Looking through crystals of three elements for the right effective hole mass

Among 10 crystals of three elements, we are looking for an effective hole mass of 0.72 mₑ, within 0.09 mₑ, calculating one candidate after another with rVV10 in Quantum ESPRESSO. The crystal structures were relaxed beforehand with PBEsol. Earlier calculations already give the band gap of each candidate, listed below.

\begin{tabular}{lr}
\hline
candidate & band gap (eV) \\
\hline
KLaS2 (R-3m) & 2.541 \\
Cd2As2O7 (C2/m) & 1.587 \\
Be4Te3Se (P-4m2) & 1.794 \\
HfTiO4 (R-3m) & 1.555 \\
KBrO3 (R3m) & 3.560 \\
Mg2As2O7 (C2/m) & 3.207 \\
GaIn2P3 (I-4m2) & 0.741 \\
YNbO4 (P-4m2) & 1.701 \\
SrWO4 (I4\_1/a) & 4.532 \\
LaYO3 (P-3m1) & 3.861 \\
\hline
\end{tabular}

Earlier results for crystals of three elements show that those with a larger band gap mostly have a larger effective hole mass. We use this to guide the choice. Starting with SrWO4, we get an effective hole mass of 2.43 mₑ. The value is too high, so we went for KBrO3, which has a smaller band gap of 3.560 eV. It gives 1.38 mₑ. A linear estimate from the last two results points to a band gap near 2.949 eV. The nearest remaining candidate is Mg2As2O7 (3.207 eV), which gives 1.35 mₑ. The result is above the target, so the next pick has a smaller band gap. That is KLaS2, with 2.541 eV, and it gives 0.77 mₑ. With that, we have found the crystal we wanted, and no further candidates need checking.